Target: a band gap of 2.959 eV, give or take 0.100 eV. Candidates: 9 crystals of three elements. Method: WC in GPAW 26.7.0, one crystal per run. All structures were first relaxed with PBEsol. The calculations here then started from them. The mean atomic mass is known for all candidates. Here it is:

| candidate | mean atomic mass (u) |
|---|---|
| ZnCd5O6 (P31m) | 60.29 |
| Ta2Co12P7 (P-6) | 61.23 |
| WMoO6 (Cmm2) | 46.97 |
| GaAlN2 (P3m1) | 31.18 |
| Hf3SiO8 (P2/m) | 57.63 |
| Hf2VRu (P4/mmm) | 127.25 |
| Ti2AlSn (P6_3/mmc) | 60.36 |
| SrCaO2 (P-6m2) | 39.92 |
| ZrTi3O8 (C222) | 30.23 |

For crystals of three elements, earlier results point one way: a higher mean atomic mass mostly comes with a smaller band gap. The choice of candidate follows this. Ti2AlSn first. Its band gap is 0.000 eV. Below target. Next is GaAlN2, with a lower mean atomic mass of 31.18 u. Result: 2.868 eV. That settles it. This crystal is the one looked for.